The question is which biaxial strain in the (010) plane gives Zn2As2O7 (C2/m) a density of 4.998 g/cm³, to within 0.006 g/cm³. I answered it with PBEsol calculations in VASP. Runs are only available at -2, -1, 0, +1 and +2 %.

I started at +2 % and got 4.915 g/cm³. The value is too low, and since stretching a crystal usually lowers its density, the next run uses +1 %. It gives 4.949 g/cm³. A straight line through the last two runs reaches the target at about −0.4 %. The nearest available setting is 0 %, which gives 4.981 g/cm³. The last two runs, joined by a straight line, put the target near −0.5 %. The closest available, −1 %, gives 5.009 g/cm³. Neither −1 % nor 0 % gets within the tolerance of the target, although 4.998 g/cm³ lies between their results and no setting exists between them. −1 % is closest with 5.009 g/cm³, and interpolating between the two gives about −0.6 %.